### Strain along [100] under uniaxial stress as a control on the mean nearest-neighbour distance of AlGa2SbAs2 (Imm2)

For AlGa2SbAs2 (Imm2), the goal is a mean nearest-neighbour distance of 2.5133 Å within 0.0005 Å, and the strain along [100] under uniaxial stress that gives it is sought through r2SCAN calculations in VASP. The available settings were limited to 0, +0.75, +1.5 and +2.25 %.

Starting at 0 %, the calculation gives 2.5032 Å. The value so far is too low. Since stretching a crystal usually moves its atoms apart, the next setting is +1.5 %, which gives 2.5112 Å. Moving in the right direction but falling short, the search continues at +2.25 %, which gives 2.5135 Å. That result lies close enough to 2.5133 Å, so no further run is needed.